The question is at which strain along [100] under uniaxial stress the density of Ta2W3 (Fmmm) reaches 18.389 g/cm³, within 0.010 g/cm³. It is answered by PBEsol calculations in VASP 6.6.1. Runs can be performed at the following settings only: -2, -1, 0, +1 and +2 %.

A starting run at 0 % yields 18.509 g/cm³. It is known that stretching a crystal usually lowers its density. With the current value too high, the search was therefore moved to +2 %, which gave 18.391 g/cm³. The result lies close enough to the target, and no further runs are needed. In total, two runs were made.